# Biaxial strain in the (110) plane and the volume per atom of SrF2 (fluorite)

The question addressed here is at which biaxial strain in the (110) plane the volume per atom of SrF2 (fluorite) comes to 16.797 Å³ within 0.030 Å³. Calculations with MACE-MPA-0 in MACE provide the answer. Calculations are available only at the settings -1.6, -0.8, 0, +0.8 and +1.6 %.

At 0 %, the initial run gives 16.965 Å³.

Physical reasoning fixes the next step. The present value is too high, and stretching a crystal usually gives it more volume, so the search continues with −0.8 %, giving 16.801 Å³. The result therefore matches the target of 16.797 Å³ within the tolerance, and no further runs are needed.